Tuning the volume per atom of Si (diamond) by adjusting the strain along [110] under uniaxial stress

For Si (diamond), the aim is a volume per atom of 20.37 Å³ within 0.02 Å³. The strain along [110] under uniaxial stress is varied, and each setting is calculated with revPBE in Quantum ESPRESSO 7.5. We were able to run the calculations at -1.5, -0.75, 0, +0.75 and +1.5 %, and at no other settings.

A first calculation at 0 % gives a value of 20.56 Å³. With the value too high, the choice of the next setting follows from the fact that stretching a crystal usually gives it more volume. Accordingly, -0.75 % is tried next, and it yields 20.47 Å³. Based on a linear estimate through the last two runs, the target should lie at about -1.58 %. At -1.5 %, the nearest available setting, the result is 20.37 Å³. The search is therefore complete after three runs.